The question here is at which strain along [11-20] under uniaxial stress the density of CaZn10Cd (P6/mmm) comes within 0.01 g/cm³ of 6.33 g/cm³. I answered it with MACE-MPA-0 calculations in MACE. Only the settings 0, +1.2, +2.4 and +3.6 % are open to calculation here.

The first run, at 0 %, gives 6.41 g/cm³. So far the value is too high. Since stretching a crystal usually lowers its density, I moved to +1.2 %, which gives 6.39 g/cm³. Since the step went the right way but stopped short, I continued to +3.6 %, which gives 6.33 g/cm³. I accepted this value, since it lies within the tolerance, and made no further runs.